**Searching among crystals of space group Cm that contain sulfur for a given band gap**

Among 11 crystals of space group Cm that contain sulfur, we look for one whose band gap comes to 1.40 eV, allowing 0.08 eV. The band gap is obtained with r2SCAN in VASP, candidate by candidate. Geometries were taken from an earlier relaxation with PBE. The following table gives the mean atomic mass, known already, for all candidates.

\begin{tabular}{lr}
\hline
candidate & mean atomic mass (u) \\
\hline
Mg2Cd6Se5S3 & 75.88 \\
Ag2As2Te3S3 & 84.46 \\
CsLiH4SO5 & 21.33 \\
Sn2Pb3SeS4 & 106.62 \\
Ge2Sb2Te4S & 103.47 \\
GeSnTeS & 87.75 \\
InCd2SbS4Br2 & 74.94 \\
Ti4SN4O & 29.56 \\
BaPbBiSbS6 & 86.76 \\
Zn3Hg2Te2Se2S & 104.25 \\
AlGaIn2S6 & 51.87 \\
\hline
\end{tabular}

Within crystals of space group Cm that contain sulfur, earlier results show the band gap mostly falling as the mean atomic mass rises, so that a higher mean atomic mass points to a smaller band gap. This guides the selection. For Ti4SN4O, the first candidate, the calculation gives 2.03 eV. Being too high, the value points to a higher mean atomic mass. Accordingly, AlGaIn2S6 (51.87 u) is calculated next, giving 1.64 eV. The linear estimate from the last two results is a mean atomic mass of about 65.60 u. Closest to this among those left is InCd2SbS4Br2 at 74.94 u, giving 1.57 eV. This is too high, so a crystal with a higher mean atomic mass comes next: Mg2Cd6Se5S3, with 75.88 u. It gives 1.40 eV. That matches the target of 1.40 eV within the tolerance, so this is the crystal that was looked for.